**Matching a target maximum zone-centre phonon frequency without LO shift within crystals of space group P-42m**

I search 8 crystals of space group P-42m for a maximum zone-centre phonon frequency without LO shift of 345.84 cm⁻¹, within 20.00 cm⁻¹, calculating each candidate in turn with r2SCAN in VASP. The table gives the mean nearest-neighbour distance of each candidate, taken from earlier calculations.

```
candidate   mean nearest-neighbour distance (Å)
AlGaIn2As4                               2.5142
YAl2GaN4                                 1.9710
In4SbAs2P                                2.6369
Hg4TeSe2S                                2.6517
Ga4SbAs2P                                2.4463
Al4SbAsP2                                2.4405
Al4SbAs2P                                2.4545
ScAl2GaN4                                1.9381
```

Earlier results for crystals of space group P-42m show that those with a larger mean nearest-neighbour distance mostly have a smaller value of maximum zone-centre phonon frequency without LO shift. I use this to choose the next candidate.

The first candidate is YAl2GaN4, with a maximum zone-centre phonon frequency without LO shift of 714.96 cm⁻¹.

Too high, so I move to a larger mean nearest-neighbour distance and pick AlGaIn2As4 (2.5142 Å). The result is 338.92 cm⁻¹.

That matches the target of 345.84 cm⁻¹ within the tolerance, and I stop after two runs.